The task was to identify which of 8 crystals of three elements has a refractive index of 2.641 within 0.040. The refractive index was computed successively for individual candidates with PBE in Quantum ESPRESSO 7.5.

As a starting point, the table below lists the band gap of each candidate as obtained in earlier calculations.

```
candidate,band gap (eV)
Al2CS (R3m),0.9
Na4HI3 (Pm-3m),2.9
Mg3Se2S (P3m1),2.6
LiNbS2 (P6_3/mmc),0.7
NaLiCl2 (P4/mmm),5.4
ZrSiO4 (I4_1/amd),4.6
NaNO3 (R-3c),3.0
BaLiF3 (cubic perovskite),6.7
```

Earlier results for crystals of three elements show that those with a larger band gap mostly have a lower refractive index. This trend was used to guide the choice among the candidates. The calculation for Na4HI3, taken first, gives 1.819. The value lies below the target. The next candidate, LiNbS2, has a smaller band gap of 0.7 eV and gives 3.468. As the result exceeds the target, we turned to a crystal with a larger band gap, namely Mg3Se2S (2.6 eV), which yields 2.118. Since the result is too low, Al2CS, whose band gap is smaller at 0.9 eV, was calculated next, giving 2.648. As this value matches the target within the tolerance, the search ends with this crystal, after four runs in total.